## Search among crystals of space group P4/nmm for a set mean nearest-neighbour distance

This entry records a search among 10 crystals of space group P4/nmm for one with a mean nearest-neighbour distance of 2.804 Å, within 0.040 Å. Candidates are calculated one after another with PET-OMat-S, using UPET. The table below gives the known mean atomic mass of every candidate.

```
candidate	mean atomic mass (u)
LiScC2	18.98
LaPd2Sb2	119.05
NiRuSi4	45.35
CoPdGe	79.33
MoO3	35.99
Li2TiSiO5	18.87
CrAl	39.49
ZnCr4Ga	57.18
LaSbTe	129.42
LiScCoH5	14.48
```

Among crystals of space group P4/nmm, a higher mean atomic mass has mostly gone with a larger mean nearest-neighbour distance in earlier results. The search uses this to pick the next candidate. Starting with LiScC2, the result is 1.766 Å. Too low, so LaPd2Sb2 is chosen next for its higher mean atomic mass of 119.05 u. Its result is 2.822 Å. This is the crystal that matches 2.804 Å, so the search finishes here.